## Thickness of a film with (10-10) faces and the minimum direct gap of ZnSe (wurtzite)

At which thickness of a film with (10-10) faces does the minimum direct gap of ZnSe (wurtzite) equal 1.603 eV, within 0.030 eV? The question is answered by PBEsol calculations in VASP 6.6.1. The admissible settings for a run are limited to 3.4, 6.9, 10.3 and 13.8 Å.

A first calculation at 3.4 Å gives a value of 2.289 eV.

At the limit of the range the value obtained was higher than required. The search therefore moves inward to 10.3 Å, for which the calculation gives 1.699 eV.

The previous step fell short of the target in the correct direction. A run further on, at 13.8 Å, yields 1.602 eV.

This satisfies the tolerance. In total the search comprised three runs.